### Screening of films that contain titanium by ionisation energy

Which of 14 films that contain titanium has an ionisation energy of 6.7 eV, within 0.1 eV? The ionisation energy is calculated with PBEsol in the unnamed code, one candidate at a time. The mean nearest-neighbour distance of each candidate, taken from earlier calculations, is listed below.

| candidate | crystal structure | film | mean nearest-neighbour distance (Å) |
|---|---|---|---|
| TiCrO4(100) | Pmn2_1 | 5.8 Å | 1.7640 |
| BaTiS4(001) | C2/c | 8.3 Å | 2.3082 |
| TiZnO3(10-11) | R-3 | 8.4 Å | 1.8537 |
| TiNiGe(110) | half-Heusler | 11.9 Å | 2.3762 |
| MgTiO3(11-20) | R3c | 5.1 Å | 1.8527 |
| HfTiCo2Sb2(11-20) | R3m | 4.2 Å | 2.3257 |
| Ti3Se2O4(001) | – | 7 Å, Se at the surface | 2.0346 |
| TiPdSi2(010) | Pmc2_1 | 4.8 Å | 2.4106 |
| Ti2Pt2SiGe(11-20) | R3m | 8.3 Å | 2.4701 |
| KLaTi2O6(100) | I-42m | 10.9 Å | 1.9892 |
| Sr2ZrTiO6(100) | I4/m | 11.2 Å | 2.0412 |
| TiSiN2O(010) | Cc | 11.6 Å | 1.6974 |
| Sc2TiSiO7(010) | Cm | 13.0 Å | 1.7732 |
| KLaTiO4(100) | P4/nmm | 3.8 Å | 2.0558 |

Previous results show that, for films that contain titanium, the mean nearest-neighbour distances and ionisation energies mostly move in opposite directions: a larger mean nearest-neighbour distance goes with a lower ionisation energy. The choice was made accordingly.

The first candidate is KLaTi2O6(100). Its ionisation energy comes out as 6.2 eV. Below target, hence a candidate with a smaller mean nearest-neighbour distance: MgTiO3(11-20) (mean nearest-neighbour distance 1.8527 Å) gives 6.7 eV. This matches the target within the tolerance, and the search ends with this crystal.